Target: a band gap of 0.33 eV for Ga3InSe4 (P3m1), within 0.04 eV. The setting to vary is the biaxial strain in the (0001) plane. All runs use PBE+D3(BJ) in the unnamed plane-wave code. Only -2, -1, 0, +1 and +2 % can be used. Other settings are not available for runs.

The search starts at 0 %. The result is 0.56 eV. The value is too high. With only one run, the right direction is unclear. The second run, at −2 %, gives 1.00 eV. The last two runs define a straight line. It meets the target near +1.0 %. The run is made at +1 %, the nearest setting, and gives 0.35 eV. The target is met. The search ends here, after three runs.